We screen 9 crystals that contain indium for an estimated Vickers hardness of 6.7 GPa, with a tolerance of 0.1 GPa. Each calculation uses PBEsol in VASP and treats a single candidate.

Earlier calculations give the formation energy of each candidate, as listed below.

```
candidate           formation energy (eV/atom)
In3SbP2 (P3m1)                          -0.105
In4Sb3P (P-4m2)                         -0.076
AlIn5Sb3As3 (P3m1)                      -0.124
GaIn3P4 (Amm2)                          -0.230
Ga2InP3 (Imm2)                          -0.325
Al3Ga2InSb6 (P3m1)                      -0.085
In3AsP2 (I-4m2)                         -0.194
GaInP2 (P3m1)                           -0.261
Ga2InSb2P (I-4m2)                       -0.104
```

Earlier results for crystals that contain indium show that a higher formation energy mostly goes with a lower estimated Vickers hardness. This trend guides the choice of candidates.

1. In3AsP2 is calculated first. The result is 4.6 GPa.
2. This falls short of the target. The next candidate has a lower formation energy. We choose Ga2InP3, with -0.325 eV/atom, which yields 6.7 GPa.

The search is complete after two runs, as this crystal meets the target within the tolerance.